The maximum gap near the Fermi level is to be calculated, candidate by candidate, for 10 phosphorus-doped crystals until one matches 1.212 eV within 0.050 eV. All runs use r2SCAN+D3(BJ)-ATM in the unnamed code.

Earlier calculations give the change in volume per atom of each candidate:

```
candidate  crystal structure                     defect  change in volume (%)
BiSbTe2Se                P-1  P-doped, cell of 30 atoms                  -1.9
GaAgSe2                I-42d  P-doped, cell of 32 atoms                  -1.1
AlN              zinc blende  P-doped, cell of 54 atoms                   2.9
Bi2TeI                  R-3m  P-doped, cell of 32 atoms                  -2.8
CsCuC2              P4_2/mmc  P-doped, cell of 32 atoms                   0.5
WMo3S8                  Pmm2  P-doped, cell of 24 atoms                  -1.0
SiC              zinc blende  P-doped, cell of 54 atoms                  -0.5
GaAs             zinc blende  P-doped, cell of 32 atoms                   1.0
LiTaO3                   R3c  P-doped, cell of 40 atoms                   4.1
W2SeS3                  P3m1  P-doped, cell of 24 atoms                  -0.9
```

The choice of the next candidate follows a trend seen in earlier results for phosphorus-doped crystals: a larger change in volume per atom mostly accompanies a larger maximum gap near the Fermi level. The first candidate is P-doped BiSbTe2Se, with a maximum gap near the Fermi level of 0.545 eV. This is too low, so a crystal with a larger change in volume per atom follows: P-doped CsCuC2, with 0.5 %. It gives 1.181 eV. The search concludes with this crystal, which matches the target.